Using the unnamed code with PBEsol, we determined which biaxial strain in the (0001) plane brings the density of La2O3 (P-3m1) to 6.86 g/cm³, allowing a deviation of 0.01 g/cm³. Runs are available at -3, -1.5, 0, +1.5 and +3 % and at no other settings.

The first run, at +3 %, gives 6.65 g/cm³. Because stretching a crystal usually lowers its density, a result that is too low points towards +1.5 %. The calculation at that setting gives 6.71 g/cm³.

The last step went in the right direction but not far enough, so the next run was made further on, at 0 %. It gives 6.78 g/cm³. A straight line through the last two runs reaches the target at about -1.7 %. The nearest available setting is -1.5 %, which gives 6.85 g/cm³. This meets the target within the tolerance, and the search is therefore complete.